At which share of Al replaced by Ga does LaAlO3 (cubic perovskite) reach a lattice parameter a of 3.846 Å, within 0.005 Å? PBE calculations in VASP answer this. Runs can be made at 0, 33.3, 66.7 and 100 % only.

The first run, at 100 %, gives 3.916 Å. With the extreme setting the value is too high, which leaves settings on one side only. 33.3 % comes next and gives 3.845 Å. The result is close enough to 3.846 Å, so the search is complete after two runs. Exactly 3.846 Å would need about 34.2 %, by interpolation between runs.